Here we go through 14 crystals that contain aluminium, calculating the formation energy of one at a time with PBEsol in the unnamed code, until one reaches -1.08 eV/atom within 0.06 eV/atom. For each candidate the volume per atom is already known from earlier calculations:

```
candidate            volume per atom (Å³)
ScAlB2N4 (Pm)                        8.75
Ti3AlB (Pm-3m)                      15.15
AlGa2Sb2As (C222_1)                 26.57
TiAlMoC (P6_3mc)                    13.18
ThAl2 (P6/mmm)                      22.78
AlGaTeS2 (Cc)                       25.04
Al2NiAg (Heusler)                   13.74
CrAlWN3 (R32)                        8.90
AlAgSeS (R3m)                       22.92
Sc3AlN4 (P-6m2)                     12.38
TaAlO4 (Pbcn)                       10.02
Al6SbAsP4 (Cm)                      22.09
TiTaAl2 (I4/mmm)                    15.97
Al2Ge (I4/mcm)                      18.14
```

For crystals that contain aluminium, earlier results suggest that the volume per atom and the formation energy tend to rise together. That helps in choosing which candidate to try.

Our first choice is ThAl2, with a result of -0.42 eV/atom.

The result is above the target. Next is Al2Ge, with a smaller volume per atom of 18.14 Å³, which gives 0.09 eV/atom.

The result for Al2Ge moved away from the target, against the rule of thumb. So the volume per atom is not all that counts. We continue the search. Since the value is too high, we move to CrAlWN3, which has a smaller volume per atom (8.90 Å³). The result is -0.67 eV/atom.

Since the value is too high, we move to ScAlB2N4, which has a smaller volume per atom (8.75 Å³). The result is -1.09 eV/atom.

This crystal is the one we were looking for.